For Ga3Ni2 (P-3m1) we ask which biaxial strain in the (0001) plane gives a basal-plane phonon-limited resistivity at 300 K of 7.1 μΩ cm within 0.1 μΩ cm. The answer comes from a series of PBEsol calculations carried out in the unnamed plane-wave code. Our choice is restricted to -1, 0, +1 and +2 %, because these are the only settings at which a run can be done.

At +2 %, the starting point, the result is 7.5 μΩ cm.
The first run used a setting at one end of the range, and its value came out too high. That leaves only settings on one side, so the next run uses 0 %, which gives 6.4 μΩ cm.
Drawing a straight line through the last two points, we expect the target at about +1.3 %. At +1 %, the nearest setting we can use, the result is 6.9 μΩ cm.
Between +1 % and +2 % there is no further setting to try, and neither of them comes within the tolerance of the target, even though 7.1 μΩ cm lies between their results. The closer one is +1 %, giving 6.9 μΩ cm. Drawing a straight line between the two results, the target is reached at about +1.3 %.